Effect of pressure on the transverse speed of sound of MgTiO3 (R-3)

At what pressure does the transverse speed of sound of MgTiO3 (R-3) come to 4.789 km/s, within 0.004 km/s? Calculations with PET-OMAD-S in UPET 0.3.1 answer this. The computed data cover only the settings 0, 2.5, 5 and 7.5 GPa.

At 0 GPa the result is 4.721 km/s. With the first run at the end of the range already too low, the remaining candidates lie on one side. Of these, 5 GPa comes next and gives 4.789 km/s. The result matches the target of 4.789 km/s within the tolerance, so the search ends after two runs.